The task is to identify which of 10 crystals that contain aluminium has a longitudinal speed of sound of 5.79 km/s within 0.09 km/s. Candidates are calculated one after another with MACE-MPA-0, using MACE 0.3.16. The mean atomic mass of each candidate is already known and is listed in the following table.

\begin{tabular}{lrr}
\hline
candidate & structure & mean atomic mass (u) \\
\hline
LaSc2AlO6 & R3 & 35.2 \\
LiAlSn2O6 & R3 & 36.7 \\
Al4CoPtRu2 & Cmmm & 70.5 \\
AlGaIr2 & P4/mmm & 120.3 \\
AlCuPt & Imma & 95.2 \\
ZrHfAl4O10 & Amm2 & 33.6 \\
YAl5N6 & C2/m & 25.7 \\
Al8Cu3Ir & C2 & 49.9 \\
AlGa2InO6 & R3 & 37.7 \\
TaAlCo6 & P-6m2 & 70.2 \\
\hline
\end{tabular}

For crystals that contain aluminium, a higher mean atomic mass has been found in earlier results to go mostly with a lower longitudinal speed of sound, and the selection was guided accordingly. The search is started with LaSc2AlO6, which gives 6.93 km/s. A crystal with a higher mean atomic mass is required because the result lies above the target. TaAlCo6, with a mean atomic mass of 70.2 u, is calculated next and gives 5.37 km/s. With the result below the target, Al8Cu3Ir is selected next for its lower mean atomic mass of 49.9 u. This yields 5.76 km/s. This is within the tolerance of the target, 5.79 km/s, and this crystal is therefore identified as the one sought. The search ended after three runs.